For ScTi3N4 (Pm-3m), which biaxial strain in the (001) plane gives a volume per atom of 9.99 Å³? A result within 0.03 Å³ counts. We find out with PBE in Quantum ESPRESSO. Only a fixed set of settings can be run: -2, -1, 0, +1 and +2 %.

Our first setting is +2 %. It gives 10.31 Å³.

The last value was too high. Since stretching a crystal usually gives it more volume, the right move is toward 0 %. The result there is 9.99 Å³. This is close enough to the target of 9.99 Å³, and we stop after two runs.